To find the biaxial strain in the (100) plane that gives KVCu2Se4 (Ama2) a volume per atom of 25.4 Å³ (within 0.1 Å³), I ran VASP 6.6.1 with PBE at several settings. We can only run it at -3, -2, -1 and 0 %.

I began with a run at 0 %. It came out at 25.7 Å³. We are too high at this point. It is known that stretching a crystal usually gives it more volume. That points to -1 %, which gives 25.4 Å³. This lies within the tolerance of the target. The search took two runs.